Tuning the volume per atom of NbMoCN (C2) through the biaxial strain in the (001) plane

At which biaxial strain in the (001) plane does the volume per atom of NbMoCN (C2) reach 10.18 Å³, within 0.02 Å³? Calculations with PBEsol in VASP are used to find out. Calculations are available only at -3, -2, -1 and 0 %.

Run one is made at 0 % and gives 10.44 Å³.

So far the result is too high. It is known that stretching a crystal usually gives it more volume. The search therefore moves to -2 %, which gives 10.17 Å³.

The target was 10.18 Å³. This result is within the tolerance, so no further run is needed.

Exactly 10.18 Å³ would correspond, by interpolation, to about -1.93 %.